# A target formation energy among crystals of three elements

This search looks for a crystal with a formation energy of −0.5995 eV/atom, within 0.0600 eV/atom, among 11 crystals of three elements. The formation energy is calculated with PBEsol in VASP, one candidate at a time. Earlier calculations provide the starting data. The table lists the mean nearest-neighbour distance for each candidate.

| candidate | mean nearest-neighbour distance (Å) |
|---|---|
| Hf4VN3 (P6_3/mmc) | 2.312 |
| SiGePb2 (C222) | 2.871 |
| Ga2PbTe4 (Cccm) | 2.737 |
| LiTlIr2 (P6_3/mmc) | 2.599 |
| Ti2Si3C5 (R3m) | 1.924 |
| WSeO6 (P2_1) | 1.731 |
| Al3InP4 (I-42m) | 2.387 |
| Cd5Se2S3 (Cm) | 2.547 |
| TaW3Si8 (Cmmm) | 2.616 |
| CuAuPt2 (Heusler) | 2.678 |
| HgZnTe2 (P2) | 2.675 |

The choice of candidates is guided by earlier results for crystals of three elements. In these, the formation energy is mostly higher when the mean nearest-neighbour distance is larger.

1. The first candidate is Hf4VN3. Its formation energy comes out as −1.3991 eV/atom.
2. The target is higher than this result. The next choice is SiGePb2, whose mean nearest-neighbour distance is larger, at 2.871 Å. It gives 0.3830 eV/atom.
3. A straight line through the last two results puts the target at a mean nearest-neighbour distance of about 2.563 Å. Among the remaining candidates, Cd5Se2S3 comes nearest, at 2.547 Å. It gives −0.5917 eV/atom.

This is the crystal the search was looking for. It was found after three runs.